# Finding the thickness of a film with (001) faces at which Pt2Ir (Immm) has a desired surface energy

Calculations with PBE in SIESTA were used to locate the thickness of a film with (001) faces at which the surface energy of Pt2Ir (Immm) came to 2.202 J/m², within 0.006 J/m². Only the settings 4.2, 8.3, 12.5 and 16.7 Å were available for the calculations.

The first run, at 12.5 Å, gave 2.222 J/m².
The first value was too high. To find the direction of change, a run at 8.3 Å was added, yielding 2.277 J/m².
Reversing the direction of the last step, a run at 16.7 Å gave 2.206 J/m².
This value fell within the tolerance, so the search was concluded after three runs.

The runs described above were made in the order shown below.

| thickness (Å) | surface energy (J/m²) |
|---|---|
| 12.5 | 2.222 |
| 8.3 | 2.277 |
| 16.7 | 2.206 |